Which of 11 crystals with the cubic perovskite structure comes to a Young's modulus of 257 GPa, within 10 GPa? Calculations with PBEsol in the unnamed code, made one candidate at a time, answer this.

Earlier calculations give the mean nearest-neighbour distance for every candidate, as shown below.

| candidate | mean nearest-neighbour distance (Å) |
|---|---|
| NbPbO3 | 2.187 |
| RbMgF3 | 2.199 |
| KTaO3 | 2.157 |
| CaGeO3 | 2.024 |
| InWO3 | 2.145 |
| CsSnI3 | 3.313 |
| CaNiCl3 | 2.494 |
| CsSnBr3 | 3.115 |
| SrHfO3 | 2.223 |
| KCdF3 | 2.374 |
| CsBaI3 | 3.583 |

For crystals with the cubic perovskite structure, earlier results indicate that the Young's modulus is mostly lower where the mean nearest-neighbour distance is larger. I chose the candidates accordingly.

I began with RbMgF3, which gave 113 GPa. This is too low, so I turned to a crystal with a smaller mean nearest-neighbour distance: CaGeO3, whose mean nearest-neighbour distance is 2.024 Å. It gave 311 GPa. A straight line through the last two results put the target at a mean nearest-neighbour distance of about 2.072 Å. Of the remaining candidates, InWO3 came nearest (2.145 Å) and gave 252 GPa. With this result inside the tolerance, this crystal is the one sought, found after three runs.